This section looks for a density of 8.650 g/cm³, within 0.200 g/cm³, among 9 crystals that contain silicon. We compute the density of each candidate separately, with MACE-MPA-0 in MACE. The mean atomic mass of each candidate is already known. The table lists it.

```json
[
  {"candidate": "Pt2Ir2SiGe3", "structure": "Pm", "mean atomic mass (u)": 127.6},
  {"candidate": "Cd2CuAuSi2", "structure": "F222", "mean atomic mass (u)": 90.3},
  {"candidate": "Ta2Si3Ge", "structure": "Amm2", "mean atomic mass (u)": 86.5},
  {"candidate": "SiSn3", "structure": "P-4m2", "mean atomic mass (u)": 96.1},
  {"candidate": "Co3PdSi3Ge", "structure": "Pm", "mean atomic mass (u)": 55.0},
  {"candidate": "YAlCo3Si", "structure": "P-6m2", "mean atomic mass (u)": 53.5},
  {"candidate": "SmRu3Si2", "structure": "P6/mmm", "mean atomic mass (u)": 85.0},
  {"candidate": "CoNi7Si4", "structure": "P-3m1", "mean atomic mass (u)": 48.5},
  {"candidate": "Zr2Si3C5", "structure": "R3m", "mean atomic mass (u)": 32.7}
]
```

Earlier work on crystals that contain silicon shows a trend. A higher mean atomic mass mostly comes with a higher density. The next candidate is chosen with this in mind. First comes Ta2Si3Ge. Its result is 9.551 g/cm³. This is too high. So a crystal with a lower mean atomic mass is next: SmRu3Si2, with a mean atomic mass of 85.0 u. It gives 8.518 g/cm³. This is the crystal that was looked for. The search took two runs.